### Identifying a crystal with a required effective electron mass among crystals that contain selenium

The aim of this search is to identify, among 10 crystals that contain selenium, one whose effective electron mass equals 0.059 mₑ to within 0.008 mₑ. Each candidate was calculated individually with VASP 6.6.1 at the PBEsol level. For reference, the values of minimum direct gap obtained in earlier calculations are summarised below for all candidates.

```
candidate	structure	minimum direct gap (eV)
Mg3CdTe2Se2	Pm	1.1
Cd8Se7S	Pm	0.6
ZnCd4Te3Se2	Imm2	0.5
Zn4TeSe3	P-43m	1.0
Mg6Te2Se3S	P3m1	1.5
CaZnSeS	R3m	1.6
Mg5Zn3Se4S4	Cm	1.8
LaCuSeO	P4/nmm	1.4
Sr2CdSe2F2	P-4m2	1.9
MgZnSe2	R3m	1.6
```

For crystals that contain selenium, earlier calculations indicate that the effective electron mass is mostly larger where the minimum direct gap is larger. This relation informed the order in which candidates were examined.

The first calculation, for CaZnSeS, yields an effective electron mass of 0.153 mₑ.

This is too high, so a crystal with a smaller minimum direct gap was chosen next: LaCuSeO, with a minimum direct gap of 1.4 eV. It gives 0.553 mₑ.

Contrary to the expected trend, LaCuSeO moves the result away from the target, so the minimum direct gap cannot be the sole guide. As the result exceeds the target, we turned to Cd8Se7S, whose minimum direct gap is smaller (0.6 eV). The calculated value is 0.059 mₑ.

Its value matches the target of 0.059 mₑ within the tolerance, so this is the crystal being looked for.